**Dependence of the minimum direct gap of MoSe2 (P6_3/mmc) on biaxial strain in the (0001) plane**

At what biaxial strain in the (0001) plane does the minimum direct gap of MoSe2 (P6_3/mmc) reach 1.32 eV within 0.01 eV? Runs with LDA in FLEUR settle this. The crystal structures had been relaxed beforehand with PBE+D3(BJ). Calculations are available only at -1.5, -0.75, 0, +0.75 and +1.5 %, so the answer must be chosen from these settings.

Starting at 0 % gives 1.46 eV. The value is above the target. As a single point gives no direction, the next run is at +1.5 %, which yields 1.32 eV. With this result inside the tolerance, the search stops.